We want to know at what biaxial strain in the (100) plane the volume per atom of NaBF4 (Cmcm) comes to 12.20 Å³, give or take 0.01 Å³. To find out, we run PBEsol in VASP. You can pick from -0.5, 0, +0.5 and +1 %, and no other settings are possible for the runs.

At 0 %, our first calculation gives 12.00 Å³.
A value that is too low has to be corrected, and because stretching a crystal usually gives it more volume, the correction means going to +1 %. That run gives 12.20 Å³.
The result lies within the tolerance, which completes the search.